The task is to find, among 11 crystals that contain cadmium, one with a density of 5.09 g/cm³ within 0.10 g/cm³. The density is calculated with PBE in GPAW 26.7.0, candidate by candidate.

For guidance, the table gives the mean atomic mass of every candidate, already known.

| candidate | structure | mean atomic mass (u) |
|---|---|---|
| ZrCdS3 | R-3c | 60 |
| CdPtC2 | P4/nmm | 83 |
| Cd4Te2SeS | Pmm2 | 102 |
| MnCd | CsCl type | 84 |
| CdHg3Se2S2 | P3m1 | 117 |
| MgCdHg2Se4 | Pmm2 | 107 |
| CdCu3Se2S2 | P3m1 | 66 |
| Zn3CdSe2S2 | Cmm2 | 66 |
| Zr2CdHgS6 | R32 | 69 |
| ZrCdB2O6 | R-3 | 32 |
| AlCd2 | I4/mmm | 84 |

For crystals that contain cadmium, earlier results link a higher mean atomic mass mostly to a higher density. The next candidate is chosen accordingly.

The first candidate is MnCd, with a density of 7.84 g/cm³.

Too high. We move to a lower mean atomic mass and take ZrCdB2O6 (32 u), which gives 4.74 g/cm³.

Since the value is too low, we pick ZrCdS3, whose mean atomic mass is higher at 60 u. The result is 4.38 g/cm³.

The result for ZrCdS3 moved away from the target, against the rule of thumb, so mean atomic mass is not all that counts. The search continues. Since the value is too low, we pick Zr2CdHgS6, whose mean atomic mass is higher at 69 u. The result is 4.99 g/cm³.

With the target, 5.09 g/cm³, met, this is the crystal sought. The search ends after four runs.